For Si (diamond), the share of Si replaced by Sn is to be found at which the lattice parameter a comes to 6.1759 Å, with a tolerance of 0.0500 Å. The runs are done with PBEsol in VASP. No settings other than 0, 12.5, 62.5, 75 and 100 % are accessible for the runs.

The first run is made at 0 %, and 5.4357 Å is obtained.

Too low a value was returned by the first run, made at an extreme setting. This left settings on a single side, of which 12.5 % was taken next. It gave 5.5746 Å.

The linear estimate from the last two runs is about 67 %. At 62.5 %, the closest setting available, 6.1457 Å is obtained.

With this, the target of 6.1759 Å is met within the tolerance, and the search is ended.

A complete list of the runs described above is given in the following table, in order of execution.

```
share replaced (%)   a (Å)
0                   5.4357
12.5                5.5746
62.5                6.1457
```